Target volume per atom for Si5Ge4C5 (Cm): search over strain along [100] under uniaxial stress

At which strain along [100] under uniaxial stress does the volume per atom of Si5Ge4C5 (Cm) reach 13.50 Å³, within 0.01 Å³? We answer this with r2SCAN calculations in GPAW 26.7.0. Calculations can be done at -3.6, -2.4, -1.2 and 0 % only, which sets the resolution of the answer.

A first run at 0 % yields 13.73 Å³. The value so far is too high. Since stretching a crystal usually gives it more volume, the next run moves to -2.4 %. It gives 13.56 Å³.

Drawing a straight line through the last two points gives about -3.2 %. The nearest setting we can use, -3.6 %, yields 13.49 Å³. That meets the target of 13.50 Å³ within the tolerance. The search ends after three runs.